Calculations with SevenNet-0 in SevenNet 0.13.0 are used to find at which shear strain between [010] and [100] the mean nearest-neighbour distance of VMnNi6 (Pmm2) equals 2.4762 Å, within 0.0020 Å. Calculations are available only at 0, +1.5, +3 and +4.5 %.

At 0 %, the first calculation gives 2.4893 Å.

The search began at the end of the range of settings, where the result came out too high. This leaves settings on one side only. With +1.5 % the calculation gives 2.4750 Å.

The run at +1.5 % gives 2.4750 Å, which meets the target of 2.4762 Å. This ends the search after two runs.

By interpolation between the runs, the setting for exactly 2.4762 Å is about +1.37 %.